Problem: find the share of N replaced by O for which the calculated density of states near the Fermi level of TaWN2 (P-6m2) lies within 0.005 states/eV per atom of 0.286 states/eV per atom. Method: r2SCAN, in VASP. Only the following settings are available for runs: 0, 5.56, 12.5 and 25 %.

Starting at 0 %, we find 0.391 states/eV per atom. The result at the extreme setting exceeds the target, which leaves settings on a single side. Of these, 5.56 % is the next to run, and it returns 0.371 states/eV per atom.

From a straight line through the last two points we estimate 29.2 %. The closest setting available is 25 %, giving 0.284 states/eV per atom. Since this is within the tolerance, the search is finished after three runs.